Screening crystals that contain aluminium for a target maximum zone-centre phonon frequency without LO shift

This search goes through 11 crystals that contain aluminium one at a time, calculating the maximum zone-centre phonon frequency without LO shift with PET-MAD-S 1.6 in UPET, until one reaches 406.0 cm⁻¹ within 10.0 cm⁻¹. Earlier calculations give the following values of mean nearest-neighbour distance for the candidates.

```
candidate            mean nearest-neighbour distance (Å)
Al2In2Bi3P (Pmm2)                                 2.6325
Mg10AlTl (C2)                                     3.0960
Al4Cu3Pt (P4/mmm)                                 2.5901
CaLiAlP2 (Pmmm)                                   2.5613
Al3Cu3Ag (R3m)                                    2.6203
TiNbAlC (P-6m2)                                   2.3136
Al2GaInSb4 (Cm)                                   2.6813
AlInBi2 (P-4m2)                                   2.8079
ScAl2 (cubic Laves)                               2.8167
Sc4AlN5 (I4/m)                                    2.1387
Li2AlAg (F-43m)                                   2.7177
```

Previous results suggest that, for crystals that contain aluminium, the maximum zone-centre phonon frequency without LO shift is mostly lower where the mean nearest-neighbour distance is larger. Candidates are picked with this in mind.

1. We begin with Sc4AlN5. Its maximum zone-centre phonon frequency without LO shift is calculated as 606.7 cm⁻¹.
2. Above target, hence a candidate with a larger mean nearest-neighbour distance: CaLiAlP2, with 2.5613 Å, giving 410.8 cm⁻¹.

This is the crystal we were looking for, so the search stops here.